Determination of the pressure at which Cu (fcc) reaches a specified density

The question addressed here is what pressure gives Cu (fcc) a density of 10.047 g/cm³, within 0.040 g/cm³. It is answered by a sequence of r2SCAN+D3(BJ) calculations in GPAW. Calculations are available only at the following settings: 0, 4, 8 and 16 GPa.

The first run, at 0 GPa, gives 9.336 g/cm³.

So far the result is too low. It is known that pressure raises the density. The search therefore moves to 4 GPa, which yields 9.542 g/cm³.

A linear estimate based on the last two results places the target near 13.8 GPa. The closest setting that can be used is 16 GPa, and it yields 10.071 g/cm³.

The result is within the tolerance, so no further run is needed. In total, three runs were made.

The following table records every run discussed here, in the sequence of execution.

```
pressure (GPa)  density (g/cm³)
0                         9.336
4                         9.542
16                       10.071
```